The question is which biaxial strain in the (001) plane brings the maximum zone-centre phonon frequency without LO shift of NbMnAlCo (F-43m) to 325.91 cm⁻¹, with a tolerance of 0.90 cm⁻¹. It is answered with PW91 calculations in VASP. No runs can be made at settings other than -1.5, -1, -0.5 and 0 %.

A first run at 0 % yields 320.88 cm⁻¹.

Starting from an extreme setting gave a value that is too low. That leaves settings on one side only, and the next run, with −1 %, gives 332.01 cm⁻¹.

From a straight line through the two latest points, the target lies at about −0.45 %. At −0.5 %, the nearest setting, the result is 326.33 cm⁻¹.

With this result the target of 325.91 cm⁻¹ is met within the tolerance, after three runs in total.

All runs are summarised below in order of execution.

| strain (%) | max. phonon at Γ, no LO shift (cm⁻¹) |
|---|---|
| 0 | 320.88 |
| −1 | 332.01 |
| −0.5 | 326.33 |